This memo tracks a search through 14 crystals that contain chlorine for a band gap of 9.37 eV, within 0.30 eV. Each candidate is run separately with GLLB-SC in GPAW. All structures used here come from an earlier relaxation with PBE+D3(BJ).

Here is the known mean atomic mass for every candidate.

```
candidate     structure  mean atomic mass (u)
MgCl2              R-3m                  31.7
HfNCl              Pmmn                  76.0
Mg2BrCl3           P3m1                  39.1
HfTiN2Cl2        P2_1/m                  54.2
Zr2Hg2P3Cl3        C2/m                  78.3
AlClO              Pmmn                  26.1
PdPtCl4              Pc                  73.9
Zr2CdHgP3Cl3         Cm                  69.5
SnCl4              P2/c                  52.1
ZrTiN2Cl2          Pmm2                  39.7
CaClF              P3m1                  31.5
Ga4N3Cl3             Cm                  42.7
CdHgCl4            C2/m                  75.8
TiPbI3Cl3            P3                  92.8
```

Among crystals that contain chlorine, those with a higher mean atomic mass mostly have a smaller band gap, judging by earlier results. That shapes which candidate we try.

Starting with SnCl4, we get a band gap of 4.45 eV.

That is too low, so we move to a crystal with a lower mean atomic mass: AlClO, at 26.1 u. It gives 9.34 eV.

So this is the one, and the search ends here.